At what biaxial strain in the (0001) plane does the band gap of Ga6AsN5 (P31m) reach 0.81 eV, within 0.01 eV? Calculations with LDA in GPAW answer this. The geometry was not relaxed here. That step used PBE beforehand. For this search, the available settings are -0.8, 0, +0.8 and +1.6 %. Values in between cannot be calculated.

First try: 0 %. This gives 0.86 eV. Above target. To learn which way to move, a second run is made at -0.8 %. It gives 0.89 eV. By a straight line through the last two points, the target lies at about +1.33 %. The run at +1.6 %, the nearest setting, gives 0.76 eV. Next comes a linear estimate. The last two runs point to about +0.68 %. At +0.8 %, the closest setting, the result is 0.81 eV. It meets the tolerance. In total the search took four runs.